**Screening of crystals of two elements for a given density**

The aim was to find which of 11 crystals of two elements has a density of 6.0 g/cm³, within 0.1 g/cm³. Candidates were calculated one after another using revTPSS in VASP.

Each candidate is listed below with its known mean atomic mass.

| candidate | mean atomic mass (u) |
|---|---|
| YTe (rock salt) | 108.25 |
| PbSe (rock salt) | 143.09 |
| AgAu (P4/mmm) | 152.42 |
| Te2Br (antifluorite) | 111.70 |
| GaF (zinc blende) | 44.36 |
| PrZn (CsCl type) | 103.14 |
| CuO (P4/mmm) | 39.77 |
| GaN (wurtzite) | 41.87 |
| InAs (wurtzite) | 94.87 |
| GaAs (wurtzite) | 72.32 |
| TaS2 (CdI2 type) | 81.69 |

In earlier results for crystals of two elements, crystals whose mean atomic mass is higher mostly have a higher density. We rely on this trend when selecting candidates.

1. We started with AgAu, which gave 15.1 g/cm³.
2. To lower the result, the next candidate needed a lower mean atomic mass. CuO, with 39.77 u, gave 6.0 g/cm³.

It is therefore the crystal that was looked for. The search required two runs.